## Biaxial strain in the (001) plane as a handle on the volume per atom of AlGaIn2As4 (Pm)

The question here is which biaxial strain in the (001) plane brings the volume per atom of AlGaIn2As4 (Pm) to 27.2 Å³, with a tolerance of 0.1 Å³. The runs were done with PBE in GPAW 26.7.0. Only the settings -1, 0, +1 and +2 % are available for runs.

Starting at -1 %, we get 26.2 Å³.

The current result is too low. We know that stretching a crystal usually gives it more volume, so we move to 0 %, and the value there is 26.5 Å³.

A linear estimate from the last two runs puts the target near +2.3 %. We run at +2 %, the closest setting available, and get 27.2 Å³.

This result is close enough to 27.2 Å³, so we stop here.